Using SevenNet with SevenNet-l3i5, we search for the biaxial strain in the (0001) plane at which the volume per atom of ScAlBi2O6 (R3) equals 12.830 Å³ within 0.030 Å³. The set of available settings is limited to 0, +1, +2 and +3 %.

We start at 0 %, which gives 12.653 Å³.
Our value is too low. It is known that stretching a crystal usually gives it more volume, so the search continues with +1 %. This gives 12.839 Å³.
That is within the tolerance, so the search finishes after two runs.